The task is to identify which of 16 crystals that contain tin has a formation energy of −1.019 eV/atom, within 0.100 eV/atom. The formation energy is calculated for one candidate at a time with r2SCAN+rVV10 in the unnamed code.

For each candidate, the volume per atom is already known from previous calculations and is listed below.

| candidate | volume per atom (Å³) |
|---|---|
| K2SnPbCl6 (P4/mmm) | 34.22 |
| Sn4TeSeS2 (Pm) | 27.46 |
| MoSnS4 (P2/m) | 20.91 |
| TiSnS4 (P2/m) | 21.41 |
| CdSnO3 (R-3) | 12.87 |
| Sn2Sb2O5 (P-3m1) | 15.72 |
| Sn4SeS7 (P3m1) | 23.52 |
| GeSnTe2 (P4mm) | 30.53 |
| HfSnS4 (P2/m) | 22.92 |
| SiSn3C2 (P3m1) | 18.78 |
| FeRu5Sn6 (C2/m) | 19.30 |
| In2CdSnO6 (P-6m2) | 13.60 |
| GeSn14C (F-43m) | 31.23 |
| CdSnS2 (P4mm) | 24.45 |
| Zr2TiSnO8 (I-42m) | 10.93 |
| GeSnPb2F8 (P4mm) | 15.05 |

Within crystals that contain tin, earlier results show a higher formation energy for most of those with a larger volume per atom. This serves as a guide in choosing among the candidates.

1. For Zr2TiSnO8, the first candidate, the calculated formation energy is −3.148 eV/atom.
2. With the result too low, a candidate with a larger volume per atom is selected, namely CdSnS2 at 24.45 Å³. It yields −0.412 eV/atom.
3. Drawing a straight line through the two most recent results gives a volume per atom of roughly 21.45 Å³. Among those left, TiSnS4 (21.41 Å³) is nearest and yields −1.026 eV/atom.

This is the crystal in question, and no further candidates are examined.